At which biaxial strain in its plane does the density of states near the Fermi level of Cu2Sb2Se5 (single layer) reach 0.676 states/eV per atom, within 0.006 states/eV per atom? Calculations with PBE in Quantum ESPRESSO answer this. The available runs use -2, -1, 0, +1 and +2 %, and nothing lies in between.

At 0 %, the first calculation yields 0.634 states/eV per atom.

Too low, and with only one run we cannot yet choose a direction. At +1 %, the second run yields 0.658 states/eV per atom.

A linear estimate gives about +1.8 %. Since +2 % is the nearest available setting, we run it and get 0.686 states/eV per atom.

The target of 0.676 states/eV per atom lies between the results for +1 % and +2 %, two neighbouring settings, but neither result falls within the tolerance. The closest is +2 %, with 0.686 states/eV per atom. A straight line between the two results reaches the target at about +1.6 %.